The aim is to find the biaxial strain in the (0001) plane that brings the strain normal to the plane of W4MoN5 (P-6m2) to 1.14 % within 0.10 %, using PBEsol calculations performed in VASP 6.6.1. The available runs are restricted to the settings -1.6, -0.8, +0.8 and +1.6 %.

The search starts at +0.8 %, where the result is −0.67 %. The last value was too low. Because a crystal that is stretched in a plane usually gets thinner across it, the search continued at −0.8 %, where the value is 0.58 %.

A linear estimate from the last two runs places the target near −1.52 %. The closest setting available, −1.6 %, yields 1.19 %. With this result the target of 1.14 % is met within the tolerance, and the search ends.

For reference, the complete sequence of runs is tabulated below.

| strain (%) | normal strain (%) |
|---|---|
| 0.8 | −0.67 |
| −0.8 | 0.58 |
| −1.6 | 1.19 |